Calculations with PBEsol in VASP 6.6.1 are used to find at which biaxial strain in the (001) plane the volume per atom of Mg4CuO5 (I4/mmm) equals 9.09 Å³, within 0.02 Å³. Calculations are available only at -2, -1, 0, +1 and +2 %.

At -1 %, the first calculation gives 9.18 Å³. The value found up to this point is too high. Stretching a crystal usually gives it more volume, so the search moves to -2 %, where the result is 9.08 Å³. This meets the target of 9.09 Å³ within the tolerance, which ends the search. To hit exactly 9.09 Å³, interpolation between the runs suggests a setting of about -1.90 %.